Using VASP with LDA, we search for the strain along [0001] under uniaxial stress at which the mean nearest-neighbour distance of AlGaIn2As4 (R3m) equals 2.487 Å to within 0.001 Å. Calculations can be run only at the settings -2.25, -1.5, -0.75 and 0 %.

The first run, at 0 %, gives 2.493 Å. We know that stretching a crystal usually moves its atoms apart. With the current value too high, this points to −1.5 % as the next setting, and the run there gives 2.483 Å. If we draw a straight line through the last two results, it meets the target near −0.90 %. We therefore run at −0.75 %, the closest available setting, and obtain 2.488 Å. That lies close enough to the target of 2.487 Å, and the search is complete after three runs.